Finding the right band gap among crystals that contain arsenic

We look for a crystal with a band gap of 0.631 eV, within 0.070 eV, among 11 crystals that contain arsenic, calculating one candidate after another with MS2 in VASP. The crystal structures had already been relaxed with PBE before these calculations were made. Each candidate comes with a known mean atomic mass, listed here:

| candidate | structure | mean atomic mass (u) |
|---|---|---|
| CaCd2As2 | P-3m1 | 82.95 |
| MgIrAs2 | R3m | 91.59 |
| MgHgAsBr | P3m1 | 94.93 |
| GaInAsP | Pm | 72.61 |
| AlGaIn2As2P2 | P1 | 67.27 |
| V2MnCoAs2 | R3m | 60.93 |
| TaMo3As4 | P-6m2 | 96.06 |
| Ba2Pd4SbAsP2 | I4mm | 95.90 |
| Al5InAs5P | Cm | 54.61 |
| CdAs2O6 | P-31m | 39.81 |
| Sr2Hf2Pb2As | Cc | 145.93 |

Among crystals that contain arsenic, a higher mean atomic mass has usually gone together with a smaller band gap. That pattern steers the search. First up is MgHgAsBr: its band gap comes out at 0.267 eV. Too low, so we turn to a lower mean atomic mass, choosing CaCd2As2 (82.95 u), which gives 0.446 eV. A straight line through the last two results puts the target at a mean atomic mass of about 70.57 u. The nearest of the remaining candidates is GaInAsP, at 72.61 u, and it gives 0.247 eV. Here the rule of thumb fails: the value for GaInAsP moves away from the target, so the mean atomic mass cannot be all that matters. The search carries on. To bring the value up, the next choice has a lower mean atomic mass: V2MnCoAs2, at 60.93 u, giving 0.585 eV. This crystal is the one the search set out to find.